# Search over pressure for a chosen change in volume per atom of As3Se2S (P-3m1)

PBEsol calculations in Quantum ESPRESSO are used to find the pressure at which As3Se2S (P-3m1) has a change in volume per atom of −10.92 %, to within 0.60 %. The available settings are 5, 10, 15 and 20 GPa, and no runs can be made at other values.

Initial setting 20 GPa gives −18.30 %. With the first run at one end of the range and its value too low, there is only one direction left to search. 15 GPa comes next and yields −14.94 %. The last two points put the target near 9.0 GPa on a straight line. Run at 10 GPa, the nearest available, gives −11.04 %. This is within the tolerance, so the search ends.